At which strain along [010] under uniaxial stress does the minimum direct gap of SnSeS (Cc) come to 2.88 eV, within 0.01 eV? Calculations with GLLB-SC in GPAW 26.7.0 are used to answer this. The crystal structures were relaxed with r2SCAN before these calculations. Results can be obtained for -1.6, -0.8, 0, +0.8 and +1.6 %, and for no setting in between or beyond.

At 0 %, the first calculation gives 2.91 eV.

The value is too high. A single run gives no direction, so a second run follows at +0.8 %, giving 2.94 eV.

A straight line through the last two runs reaches the target at about -0.80 %. The nearest available setting is -0.8 %, which gives 2.88 eV.

This is within the tolerance, and the search ends here.

All runs are summarised below in order of execution.

| strain (%) | minimum direct gap (eV) |
|---|---|
| 0 | 2.91 |
| 0.8 | 2.94 |
| -0.8 | 2.88 |